To find the pressure at which ScAlMgO4 (R3m) had a volume per atom of 10.75 Å³, within 0.02 Å³, a series of PBEsol calculations was run in VASP 6.6.1. Only the settings 0, 2, 4 and 8 GPa were available for the runs.

The first run, at 4 GPa, gave 10.53 Å³.

The value so far was too low. Since pressure lowers the volume per atom, the next run used 0 GPa, which gave 10.76 Å³.

Since this fell within the tolerance, the search stopped after two runs.

According to an interpolation between the runs, exactly 10.75 Å³ corresponded to about 0.17 GPa.